## Strain along [010] under uniaxial stress as a means to set the volume per atom of ReW3 (Immm)

At which strain along [010] under uniaxial stress does the volume per atom of ReW3 (Immm) come to 15.76 Å³, within 0.01 Å³? This is answered with r2SCAN in GPAW. Values can be obtained at -1.6, -0.8, 0, +0.8 and +1.6 %, but not in between.

At −1.6 %, the first run gives 15.56 Å³. The next run uses −0.8 % and gives 15.61 Å³. This choice follows from the last result, which was too low, and from the fact that stretching a crystal usually gives it more volume. A straight line through the last two points crosses the target at about +1.60 %. The run at +1.6 %, the nearest setting, gives 15.77 Å³. With 15.77 Å³ at +1.6 %, the target of 15.76 Å³ is reached.